For Al2O3 (R-3c), the pressure giving a minimum optical phonon frequency of 316.04 cm⁻¹ within 0.80 cm⁻¹ is searched for, using PBEsol as implemented in VASP. The settings considered here are restricted to 0, 2, 4 and 8 GPa.

The search is begun at 0 GPa, where 300.34 cm⁻¹ is found.

The first calculation used the setting at one end of the range and gave a value below the target. The search was accordingly restricted to the remaining side, where 2 GPa yielded 304.72 cm⁻¹.

From a straight line through the two most recent results, the target is expected at about 7.2 GPa. The run is made at 8 GPa, the nearest available setting, and gives 316.31 cm⁻¹.

The target is thus reached within the tolerance, and the search was completed after three runs.